This protocol describes a search for the shear strain between [1-100] and [11-20] at which the mean nearest-neighbour distance of HfS2 (CdI2 type) equals 2.5282 Å within 0.0007 Å. All runs use PBE+D3(BJ) in GPAW 26.7.0. No settings other than 0, +1.12, +2.25 and +3.38 % can be used for a run.

The first run, at 0 %, gives 2.5413 Å. The first run used a setting at one end of the available range, and its result came out too high. Only settings on one side are left to try, so the next run uses +2.25 %. It gives 2.5325 Å. The last two runs, joined by a straight line, point to roughly +3.3 %. At +3.38 %, the nearest setting available, the result is 2.5282 Å. This lies within the tolerance around the target of 2.5282 Å, so the search ends after three runs.